This search asks which of 12 crystals with the antifluorite structure has a bulk modulus of 13.40 GPa to within 2.00 GPa. Candidates are calculated one by one with CHGNet 0.3.0, using the chgnet package.

From earlier calculations, the candidates have the following volumes per atom.

| candidate | volume per atom (Å³) |
|---|---|
| Mg2Pd | 21.31 |
| Mg2Sn | 26.36 |
| Mg2Ni | 19.19 |
| Mg2Ge | 22.09 |
| Rb2S | 39.82 |
| Mg2Si | 21.46 |
| Mg2Cu | 20.23 |
| Al2Au | 18.50 |
| Rb2Te | 53.09 |
| Ga2Au | 19.96 |
| Rb2Se | 44.36 |
| Mg2Pb | 27.90 |

Earlier work on crystals with the antifluorite structure shows that their bulk moduli mostly fall as their volumes per atom grow, so the volume per atom of a candidate is a fair guide to its bulk modulus.

The first candidate is Mg2Pb, and its bulk modulus comes out as 30.30 GPa. Too high, so we pick a larger volume per atom. For Rb2S, with 39.82 Å³, we get 13.67 GPa. The search ends here, since this crystal is the one sought.